Determination of the biaxial strain in the (0001) plane at which Li3N (P6/mmm) attains a specified maximum zone-centre phonon frequency without LO shift

A value of the biaxial strain in the (0001) plane is sought for which Li3N (P6/mmm) has a maximum zone-centre phonon frequency without LO shift of 682.82 cm⁻¹, within 0.40 cm⁻¹. The maximum zone-centre phonon frequency without LO shift is calculated with PBEsol using VASP 6.6.1. No settings other than -1, -0.5, 0, +0.5 and +1 % are available for runs.

The search is begun at −0.5 %, where 685.23 cm⁻¹ is found.

As the result is too high and a single run does not indicate the direction, a second calculation is performed at −1 %, yielding 683.06 cm⁻¹.

The result agrees with the target, 682.82 cm⁻¹, to within the tolerance. The search is therefore stopped.